The search is for one of 14 crystals that contain rhenium with a mean nearest-neighbour distance of 2.514 Å, give or take 0.030 Å. Each candidate is calculated in turn with r2SCAN+rVV10 in VASP.

What we already know is the mean atomic mass of each crystal:

```json
[
  {"candidate": "ReW2MoSe8", "structure": "Pm", "mean atomic mass (u)": 106.8},
  {"candidate": "AgRe", "structure": "CsCl type", "mean atomic mass (u)": 147.0},
  {"candidate": "ReO3", "structure": "ReO3 type", "mean atomic mass (u)": 58.6},
  {"candidate": "ReCl6", "structure": "R-3", "mean atomic mass (u)": 57.0},
  {"candidate": "ReTe2", "structure": "Pa-3", "mean atomic mass (u)": 147.1},
  {"candidate": "PtReTe2Se2", "structure": "Pm", "mean atomic mass (u)": 132.4},
  {"candidate": "NbReSe2S2", "structure": "P3m1", "mean atomic mass (u)": 83.5},
  {"candidate": "ReSeS", "structure": "P-3m1", "mean atomic mass (u)": 99.1},
  {"candidate": "ReWMoO9", "structure": "P3m1", "mean atomic mass (u)": 50.8},
  {"candidate": "ReWSe2S2", "structure": "P3m1", "mean atomic mass (u)": 98.7},
  {"candidate": "ReMoSe4", "structure": "C2/m", "mean atomic mass (u)": 99.7},
  {"candidate": "PtReS4", "structure": "C2/m", "mean atomic mass (u)": 84.9},
  {"candidate": "KRe2S6", "structure": "Fd-3m", "mean atomic mass (u)": 67.1},
  {"candidate": "ReMo3S8", "structure": "Pmm2", "mean atomic mass (u)": 60.9}
]
```

For crystals that contain rhenium, earlier results show that mean atomic mass and mean nearest-neighbour distance tend to rise together: a higher mean atomic mass mostly means a larger mean nearest-neighbour distance. We use this to pick the next candidate. First up is ReWSe2S2, and its mean nearest-neighbour distance is 2.440 Å. That is too low, so the next pick has a higher mean atomic mass: ReW2MoSe8, at 106.8 u. It gives 2.530 Å. With this result, the search is over: this is the crystal we wanted, found after two runs.